Matching a wanted maximum zone-centre phonon frequency without LO shift within crystals that contain selenium: a computational search

This search covers 13 crystals that contain selenium and targets a maximum zone-centre phonon frequency without LO shift of 320 cm⁻¹ within 8 cm⁻¹. The maximum zone-centre phonon frequency without LO shift is calculated for each candidate in turn, with PET-OMat-S+D3(BJ) in UPET. We start from the volume per atom of the candidates, as found in earlier calculations.

<table>
<tr><th>candidate</th><th>structure</th><th>volume per atom (Å³)</th></tr>
<tr><td>Mg5TeSeS3</td><td>Imm2</td><td>24.833</td></tr>
<tr><td>AlSe</td><td>C2/m</td><td>25.602</td></tr>
<tr><td>Hf3SeS5</td><td>R3</td><td>22.081</td></tr>
<tr><td>Bi2Se3</td><td>R-3m</td><td>28.350</td></tr>
<tr><td>HgSnSe2</td><td>Cm</td><td>26.699</td></tr>
<tr><td>Hg5TeSe2S2</td><td>R3m</td><td>29.124</td></tr>
<tr><td>Mg3Se2S</td><td>P-6m2</td><td>19.295</td></tr>
<tr><td>Cd5Te4Se</td><td>I-4</td><td>33.416</td></tr>
<tr><td>BiSb5Te6Se3</td><td>Cm</td><td>30.344</td></tr>
<tr><td>ZrHfSe4</td><td>C2/m</td><td>24.321</td></tr>
<tr><td>BiSb3Te4Se2</td><td>Cm</td><td>30.442</td></tr>
<tr><td>ZrHfSe4</td><td>I-4m2</td><td>25.240</td></tr>
<tr><td>BiSbTe2Se</td><td>R3m</td><td>30.620</td></tr>
</table>

For crystals that contain selenium, earlier results suggest that the maximum zone-centre phonon frequency without LO shift is mostly lower where the volume per atom is larger, and the search follows this trend. The first result, for Bi2Se3, is 177 cm⁻¹. The result is below the target. Next is Hf3SeS5, with a smaller volume per atom of 22.081 Å³, giving 323 cm⁻¹. That matches the target of 320 cm⁻¹, so this is the crystal sought.